Screening crystals that contain antimony for a target density

This search covers 9 crystals that contain antimony, and the aim is a density of 10.3 g/cm³ within 0.2 g/cm³. Candidates are calculated one by one with WC in SIESTA. Known in advance, the mean atomic mass of the candidates is shown below.

\begin{tabular}{lr}
\hline
candidate & mean atomic mass (u) \\
\hline
GaAuPdSb (P3m1) & 123.72 \\
In3Sb2As (P3m1) & 110.48 \\
NbSb2 (C2/m) & 112.14 \\
Al3Sb2As4P (Imm2) & 65.51 \\
In5Sb2As3 (Imm2) & 104.24 \\
Cs2CuSbBr6 (P4/mmm) & 93.05 \\
Al3SbAsP (Imm2) & 51.43 \\
Al2Ga3InSb6 (P3m1) & 92.38 \\
Ga5Sb4As (R3m) & 91.06 \\
\hline
\end{tabular}

Guiding the choice is a trend seen in earlier results for crystals that contain antimony, where a higher mean atomic mass mostly goes with a higher density.

A first calculation, for In5Sb2As3, yields a density of 5.6 g/cm³. This is too low, so a crystal with a higher mean atomic mass is next: GaAuPdSb, with 123.72 u. It gives 10.3 g/cm³. With this result, the crystal sought has been found.